The task is to pick, from 13 crystals of space group P2/m, one with a density of 4.226 g/cm³, allowing 0.300 g/cm³ either way. The density of each candidate is calculated with PBEsol in VASP 6.6.1, one at a time.

The table below gives the known mean atomic mass of each candidate.

| candidate | mean atomic mass (u) |
|---|---|
| WMo7 | 106.94 |
| CaZn2AsP | 55.35 |
| MgAl | 25.64 |
| Mg4ZrSnO8 | 31.08 |
| FeCoNiPd | 69.97 |
| Zr3Hf2Ti3N8 | 55.39 |
| ScAlGa2N4 | 33.43 |
| Y4Sc3InN8 | 44.84 |
| Zn3Al5 | 41.38 |
| Ag3RhSn4 | 112.67 |
| ZrTi2N3 | 38.16 |
| HfIrRu2O8 | 58.40 |
| K12TeSeC2 | 43.74 |

Earlier results for crystals of space group P2/m show that those with a higher mean atomic mass mostly have a higher density. We used this to guide our choice of candidates. We begin the search with WMo7 and obtain a density of 11.526 g/cm³. That lies above the target, so we move to Zn3Al5, which has a lower mean atomic mass of 41.38 u. The calculation gives 4.406 g/cm³. This crystal is therefore the one we set out to find, with 4.226 g/cm³ as the target, and no further candidates needed checking.